### Volume per atom of Cu2SeO (P-4m2) as a function of biaxial strain in the (001) plane

Task: find the biaxial strain in the (001) plane that brings the volume per atom of Cu2SeO (P-4m2) to 15.442 Å³ (tolerance 0.030 Å³). Method: PBE, program: VASP. The set of settings for which results can be obtained is limited to -1.6, -0.8, 0, +0.8 and +1.6 %.

First run: 0 %, result 15.568 Å³.
The last result is too high, and stretching a crystal usually gives it more volume. Accordingly, -0.8 % is tried next. It yields 15.424 Å³.
This meets the target 15.442 Å³ within the tolerance. The search ends, having taken two runs.
Interpolation places exactly 15.442 Å³ at roughly -0.700 %.